Looking through crystals of space group Pm for a set minimum direct gap

The task is to find, among 13 crystals of space group Pm, one with a minimum direct gap of 3.7 eV, give or take 0.2 eV. Each candidate is calculated in turn with GLLB-SC in GPAW 26.7.0. Before these calculations, the structures had already been relaxed with PBE.

The mean atomic mass of each candidate is known in advance, as the table shows:

| candidate | mean atomic mass (u) |
|---|---|
| AlGa2BAs4 | 59.6 |
| ScGa2BP4 | 39.9 |
| TaNbO5 | 50.6 |
| Pb4TeSe2S | 143.3 |
| ScAl7N8 | 21.6 |
| MgZn2CdSe4 | 72.9 |
| ScGa2BN4 | 31.4 |
| Ga3AlN4 | 36.5 |
| KNaTe2H2 | 53.2 |
| MgZn3SeS3 | 49.4 |
| Cd3HgSe4 | 106.7 |
| Na2SbH2Cl | 34.2 |
| ScGa2BAs4 | 61.9 |

For crystals of space group Pm, the mean atomic mass and the minimum direct gap tend to move in opposite directions. Earlier results show that a higher mean atomic mass mostly means a smaller minimum direct gap. The search follows that hint. First up is Na2SbH2Cl, with a result of 1.7 eV. The result falls short. We turn to a crystal with a lower mean atomic mass: ScAl7N8, at 21.6 u. Its result is 6.1 eV. Following a straight line through the last two points leads to a mean atomic mass of about 28.5 u. Among the remaining crystals, ScGa2BN4 is closest, at 31.4 u. It yields 3.6 eV. That result is close enough to the target of 3.7 eV. The search ends with this crystal.